# Crystals that contain silicon: selection by refractive index

Which of 10 crystals that contain silicon has a refractive index of 2.160, within 0.020? To answer this, the refractive index is calculated for one candidate at a time with r2SCAN in the unnamed code.

Values of the minimum direct gap, taken from earlier calculations, are shown for every candidate in the table.

| candidate | structure | minimum direct gap (eV) |
|---|---|---|
| TiSi2O6 | C2 | 4.862 |
| Cs2SiF6 | Fm-3m | 8.094 |
| Sc2SiSnO7 | Cm | 4.835 |
| SiGeO4 | Cmmm | 4.058 |
| Mg2SiGeO6 | C2/m | 4.577 |
| TiSiO4 | Cmmm | 1.494 |
| MgSiO3 | Cmcm | 6.022 |
| SnSiO4 | Cmmm | 3.023 |
| Ca2SiO4 | I4/mmm | 5.714 |
| Si2Ge3SnN8 | Pm | 2.788 |

Among crystals that contain silicon, a larger minimum direct gap has mostly gone with a lower refractive index in earlier results. The choice of candidate follows this. As a starting point, MgSiO3 is calculated, giving a refractive index of 1.784. Too low a result leads to SnSiO4, a candidate with a smaller minimum direct gap (3.023 eV). The calculation gives 1.935. The value is below the target. Moving to a smaller minimum direct gap, the search turns to TiSiO4 (1.494 eV), which gives 2.269. This is too high, so a crystal with a larger minimum direct gap comes next: Si2Ge3SnN8, whose minimum direct gap is 2.788 eV. It gives 2.161. In total four runs were needed to find the crystal that was looked for.